### Searching crystals that contain nitrogen for a target density

Among 8 crystals that contain nitrogen, we look for a density of 6.12 g/cm³, within 0.30 g/cm³. One candidate at a time, PBE+rVV10L calculations in VASP give the density.

Below, each candidate comes with its known mean atomic mass.

```
candidate,structure,mean atomic mass (u)
Y2AlN3,P-3m1,41.1
AlBAsN,R3m,31.7
B2SbN,P-6m2,39.3
ZrN,NiAs type,52.6
MoN,NiAs type,55.0
NbN,WC type,53.5
WMoN2,P-3m1,77.0
HfMo2N3,P-3m1,68.7
```

Among crystals that contain nitrogen, a higher mean atomic mass mostly goes with a higher density, according to earlier results. This guides which candidate we try.

We begin with AlBAsN and obtain a density of 4.18 g/cm³. The value falls short, and Y2AlN3 (mean atomic mass 41.1 u, which is higher) comes next, giving 5.45 g/cm³. The result is too low. Next comes ZrN, whose mean atomic mass is higher at 52.6 u, and it yields 7.25 g/cm³. After three runs, no remaining candidate has a mean atomic mass between 41.1 u and 52.6 u, which is where the results and the search rule put the wanted crystal. The closest result comes from Y2AlN3, with 5.45 g/cm³.